Finding the biaxial strain in the (001) plane that gives KPH2SO3 (Cm) the wanted band gap

For KPH2SO3 (Cm), we search for the biaxial strain in the (001) plane that gives a band gap of 4.432 eV within 0.009 eV, calculating each setting with PBEsol in VASP. Keep in mind that calculations are available only at 0, +1, +2 and +3 %, so the answer has to be one of these settings.

We start at 0 % and obtain 4.627 eV. Result of the first run, at an extreme setting: too high. Settings on one side are therefore excluded, and +2 % is run next. It gives 4.505 eV. Drawing a straight line through the last two results, we expect the target at about +3.2 %. The nearest setting we can use is +3 %, and it gives 4.438 eV. The target is met within the tolerance, and the search is complete.